This work finds, by r2SCAN+D3(BJ) calculations with VASP, the strain along [010] under uniaxial stress for which the band gap of Mo4TeSe4S3 (Cm) equals 0.76 eV to within 0.01 eV. We considered exclusively the values -1.6, -0.8, 0, +0.8 and +1.6 %.

The first run, at 0 %, gives 0.67 eV. The value falls short of the target. Since a single run gives no direction, we try +0.8 % next, obtaining 0.61 eV. The last step went the wrong way, so -0.8 %, on the other side, is next. It gives 0.73 eV. Since the previous step did not go far enough, -1.6 % is tried and returns 0.76 eV. Since this matches the target of 0.76 eV within the tolerance, no further runs are needed.